**Strain along [001] under uniaxial stress needed for a given mean nearest-neighbour distance in La4BiSb3 (Pm-3m)**

La4BiSb3 (Pm-3m): the strain along [001] under uniaxial stress that gives a mean nearest-neighbour distance of 3.21 Å within 0.01 Å is sought. Each run uses PBE in the unnamed code. Runs are possible only at -2.25, -1.5, -0.75 and 0 %.

Starting at 0 %: 3.29 Å. Current result: too high. Because stretching a crystal usually moves its atoms apart, -0.75 % is the setting to try next. The run gives 3.26 Å. The last two runs put the target at about -2.00 % on a straight line. The closest setting, -2.25 %, gives 3.21 Å. This is within tolerance of the target, so the search ends.